For WMoO6 (P4cc), we want the pressure at which its minimum direct gap equals 0.994 eV within 0.009 eV. Runs with PBE in GPAW settle this. Before these calculations, the structures were relaxed with a different method, PBEsol. Only the settings 0, 2.5, 5 and 7.5 GPa were available for the calculations.

Starting with 0 GPa, we get 0.805 eV.

Because the starting setting was already at the edge of the range, a result that is too low leaves the search with only one direction to move in. Trying 5 GPa next gives 0.956 eV.

The direction was right, the step too small. At 7.5 GPa, further on, the result is 0.995 eV.

That is close enough to the target of 0.994 eV, and the search stops after three runs.